Screening of films with (100) faces for a chosen value of the ionisation energy

This search targets an ionisation energy of 6.3 eV (within 0.1 eV) among 13 films with (100) faces. I calculate candidates one by one with PBE in GPAW. For the crystal structures, I relied on a prior relaxation performed with r2SCAN. The band gap of each candidate is known from earlier calculations and is listed in the table below.

```
candidate        crystal structure    film  band gap (eV)
MgSb2O6(100)              P4_2/mnm   4.7 Å          1.916
RbO(100)                      Immm  12.5 Å          0.905
HfSnO4(100)                   C2/m   5.3 Å          1.605
CdHgS2(100)                 Pca2_1   7.2 Å          1.367
Cd2Sn3O8(100)                 C2/m  10.6 Å          1.630
SiGeO4(100)                   P2_1  13.0 Å          1.377
AlInP2(100)                 Pmn2_1   8.0 Å          1.966
ZnCd2Te3(100)                 Imm2   6.7 Å          1.649
HfO2(100)                 P4_2/nmc   3.5 Å          3.872
AlGa2N3(100)                  Imm2   7.9 Å          1.823
Pb2SeS(100)                 P4/nmm   8.6 Å          1.142
KMgBi(100)                  P4/nmm  12.2 Å          0.438
Tl2CdGeTe4(100)              I-42m  12.5 Å          0.823
```

For films with (100) faces, earlier results indicate that the ionisation energy is mostly higher where the band gap is larger. This guides my choice.

The first candidate is ZnCd2Te3(100), for which I obtain 5.2 eV. Since the value is too low, the next candidate should have a larger band gap. I take AlInP2(100) (1.966 eV), which yields 5.6 eV. The value lies below the target, so I select HfO2(100), with a larger band gap of 3.872 eV. I find 6.2 eV. This crystal is the one sought, as its value is close enough to 6.3 eV to meet the tolerance.